Let's find which of 12 films that contain magnesium reaches an ionisation energy of 5.1 eV, within 0.1 eV. The ionisation energy of each candidate comes from PBE in GPAW, one at a time.

From earlier calculations, we already know the mean nearest-neighbour distance of each candidate:

```
candidate	crystal structure	film	mean nearest-neighbour distance (Å)
MgCdSe2(11-20)	P3m1	8.6 Å	2.5684
MgSn2O3(010)	P2_1/m	4.0 Å	2.0839
MgCdSeS(11-20)	R3m	8.4 Å	2.4730
MgZnSeS(11-20)	P3m1	4.1 Å	2.3341
MgF2(001)	Pa-3	5.0 Å	1.9407
Mg2Ti3O8(100)	C2/m	14.6 Å	1.9435
MgS(001)	rock salt	15.5 Å	2.5781
MgSiAs2(110)	I-42d	8.4 Å	2.4074
MgGeO3(001)	C2/m	17.8 Å	1.8820
MgSnAs2(11-20)	R3m	8.7 Å	2.5798
Mg2Sn(111)	antifluorite	11.8 Å	2.8898
MgZnTe2(100)	Pmn2_1	8.9 Å	2.6623
```

For films that contain magnesium, the mean nearest-neighbour distance and the ionisation energy have mostly moved in opposite directions in earlier results: a larger mean nearest-neighbour distance, a lower ionisation energy. That tells us where to look next.

For the first run we take MgS(001) and get 5.5 eV.

The result is above the target, so we pick a crystal with a larger mean nearest-neighbour distance, namely MgSnAs2(11-20) at 2.5798 Å, and get 5.1 eV.

That meets the target of 5.1 eV within the tolerance, so this crystal is the answer. The search took two runs.